## Finding the isotropic strain that gives Ce (fcc) a target volume per atom

The question here is at which isotropic strain the volume per atom of Ce (fcc) reaches 24.8 Å³, within 0.2 Å³. We answer it with PBEsol calculations in the unnamed code. The set of settings that can be run is fixed to -4.66, -0.61, 0 and +0.86 %.

At 0 %, the first calculation comes out at 24.2 Å³.

Running +0.86 % next gives 24.8 Å³. This setting was chosen because the value was too low and a stretched lattice has more volume per atom. This meets the target within the tolerance. The search took two runs in total.